**Which of the films that contain thallium has the wanted ionisation energy**

Which of 13 films that contain thallium has an ionisation energy of 5.74 eV, within 0.07 eV? The ionisation energy is calculated with PBEsol in GPAW, one candidate at a time.

For each candidate, the band gap comes from earlier calculations. They are listed below.

```json
[
  {"candidate": "CsTlCl2(001)", "crystal structure": "–", "film": "14 Å, Tl at the surface", "band gap (eV)": 3.38},
  {"candidate": "TlAgSe2(11-20)", "crystal structure": "R3m", "film": "4.3 Å", "band gap (eV)": 0.97},
  {"candidate": "BaTlSiH(11-20)", "crystal structure": "P3m1", "film": "9.0 Å", "band gap (eV)": 0.44},
  {"candidate": "ScTlSe2(11-20)", "crystal structure": "R-3m", "film": "3.9 Å", "band gap (eV)": 1.98},
  {"candidate": "InTlSe2(101)", "crystal structure": "I4/mcm", "film": "10.4 Å", "band gap (eV)": 1.17},
  {"candidate": "In3Tl2I5(001)", "crystal structure": "–", "film": "12 Å, Tl at the surface", "band gap (eV)": 1.48},
  {"candidate": "AlTlSeS(11-20)", "crystal structure": "R3m", "film": "5.5 Å", "band gap (eV)": 2.02},
  {"candidate": "YTlBr4(010)", "crystal structure": "Cmmm", "film": "20.9 Å", "band gap (eV)": 2.79},
  {"candidate": "CsTlICl(110)", "crystal structure": "P4mm", "film": "6.8 Å", "band gap (eV)": 3.24},
  {"candidate": "AlInTl2Se4(100)", "crystal structure": "I-42m", "film": "8.0 Å", "band gap (eV)": 0.96},
  {"candidate": "TiTl2F6(11-20)", "crystal structure": "P-3m1", "film": "11.8 Å", "band gap (eV)": 3.71},
  {"candidate": "Tl2BiSbSe4(010)", "crystal structure": "C2/m", "film": "8.4 Å", "band gap (eV)": 1.03},
  {"candidate": "TlBr(110)", "crystal structure": "rock salt", "film": "4.6 Å", "band gap (eV)": 3.37}
]
```

Among films that contain thallium, a larger band gap usually goes with a higher ionisation energy. The search uses this as a guide. We start with ScTlSe2(11-20). The calculation gives 5.59 eV. This is below the target. A candidate with a larger band gap should help, and AlTlSeS(11-20) has one, at 2.02 eV. Its result is 5.45 eV. With AlTlSeS(11-20), the value went the wrong way. The band gap clearly does not tell the whole story. We continue. Since the value was too low, CsTlICl(110) was calculated next, its band gap of 3.24 eV being larger. The result was 4.90 eV. The result for CsTlICl(110) moved away from the target, against the rule of thumb. So the band gap is not all that counts. The search goes on. Since we are below the target, we choose a crystal with a larger band gap. CsTlCl2(001), at 3.38 eV, gives 6.17 eV. That is too high, so the next candidate should have a smaller band gap. The choice is TlBr(110), whose band gap is 3.37 eV. It gives 5.74 eV. This crystal is the one the search was looking for.